### Finding the share of Si replaced by Sb at which Fe11Si5 (Pm-3m) reaches a target distance to the site's neighbours

We look for the share of Si replaced by Sb at which Fe11Si5 (Pm-3m) has a distance to the site's neighbours of 2.4049 Å. A difference of 0.0050 Å is allowed. The runs use PBEsol in the unnamed plane-wave code. The choice is limited to 0, 5, 10 and 20 %. A run at a setting in between is not possible.

At 20 %, the first run gives 2.5138 Å. The first run already sat at an end of the range and came out too high. So the search can only move in one direction. We try 10 % next. It gives 2.5008 Å. The last step went the right way, but not far enough. So we go on to 5 %. It gives 2.4977 Å.

We moved the right way but not far enough. At 0 % we get 2.4045 Å. It is within the tolerance. So four runs were enough to reach the target. An interpolation between the runs puts exactly 2.4049 Å at about 0.02 %.